Finding the biaxial strain in the (0001) plane that gives Ni4Si3Ge (R3) a set density of states near the Fermi level

Find, with AM05 in VASP 6.6.1, the biaxial strain in the (0001) plane that gives Ni4Si3Ge (R3) a density of states near the Fermi level of 0.376 states/eV per atom within 0.003 states/eV per atom. Structures: relaxed with PBE before these calculations. Only the settings -3, -2, -1 and 0 % are available for runs.

At -2 %: 0.401 states/eV per atom. Too high, but which way to go is not yet known. At -3 %: 0.447 states/eV per atom. A straight line through the last two runs reaches the target near -1.5 %. The nearest available setting, -1 %, gives 0.374 states/eV per atom. The target of 0.376 states/eV per atom is met within the tolerance, and the search stops here.